# Finding the biaxial strain in the (111) plane that gives ZnSe (zinc blende) a chosen density

The task here is to find the biaxial strain in the (111) plane at which the density of ZnSe (zinc blende) comes to 4.866 g/cm³, within 0.010 g/cm³. We answer it by calculation with PET-OMat-S in UPET. Calculations are available only at the following settings: 0, +1, +2 and +3 %.

Starting at 0 %, we find 5.071 g/cm³. The value so far is too high. Since stretching a crystal usually lowers its density, the next setting lies on the side that corrects this, and it is +1 %. It gives 4.999 g/cm³.

A straight line through the last two runs reaches the target at about +2.8 %. The nearest setting available is +3 %, which gives 4.860 g/cm³. With this result inside the tolerance, the search is complete. It took three runs.